# Search for a prescribed c-axis Drude plasma energy among crystals that contain germanium

PBE calculations in GPAW, one candidate at a time, are used to find which of 12 crystals that contain germanium reaches a c-axis Drude plasma energy of 0.96 eV within 0.10 eV.

Earlier calculations give the volume per atom of each candidate:

```json
[
  {"candidate": "TiMoGe (R3m)", "volume per atom (Å³)": 17.8},
  {"candidate": "SrAl2Ge2 (P-3m1)", "volume per atom (Å³)": 23.7},
  {"candidate": "TaWGe (P3m1)", "volume per atom (Å³)": 17.6},
  {"candidate": "ZrWGe (P3m1)", "volume per atom (Å³)": 18.9},
  {"candidate": "TiTaGe2 (P4/mmm)", "volume per atom (Å³)": 16.4},
  {"candidate": "HfNbGe2 (R-3m)", "volume per atom (Å³)": 19.1},
  {"candidate": "ZrTaGe2 (R-3m)", "volume per atom (Å³)": 19.3},
  {"candidate": "HfTiGe2 (R-3m)", "volume per atom (Å³)": 18.8},
  {"candidate": "TaNbGe2 (R-3m)", "volume per atom (Å³)": 18.2},
  {"candidate": "LaFe2Ge2 (I4/mmm)", "volume per atom (Å³)": 17.5},
  {"candidate": "Sc2Ge2B (I4/mmm)", "volume per atom (Å³)": 19.0},
  {"candidate": "TiTaGe2 (R-3m)", "volume per atom (Å³)": 17.8}
]
```

The choice is guided by earlier results for crystals that contain germanium: those with a larger volume per atom mostly have a lower c-axis Drude plasma energy.

First, TaWGe is calculated: 4.39 eV. Too high. A larger volume per atom is needed, so SrAl2Ge2 (volume per atom 23.7 Å³) is calculated, giving 0.96 eV. This crystal is the one sought, and the search ends.